For BaPb2As2O8 (P1), the biaxial strain in the (010) plane is to be found at which the density comes to 6.854 g/cm³, with a tolerance of 0.010 g/cm³. The runs are done with PBEsol in VASP. No settings other than -2, -1, 0, +1 and +2 % are accessible for the runs.

The search is started at 0 %, where 6.947 g/cm³ results. Because stretching a crystal usually lowers its density, a value that is too high indicates on which side the next setting should lie. The setting +2 % was taken and yielded 6.829 g/cm³. With the target between the values at 0 % and +2 %, +1 % is chosen. This yields 6.888 g/cm³. The search ends without a setting inside the tolerance. Of the two neighbouring settings +1 % and +2 %, whose results enclose the target of 6.854 g/cm³, the closer one is +2 %, at 6.829 g/cm³. Linear interpolation between them places 6.854 g/cm³ at about +1.6 %.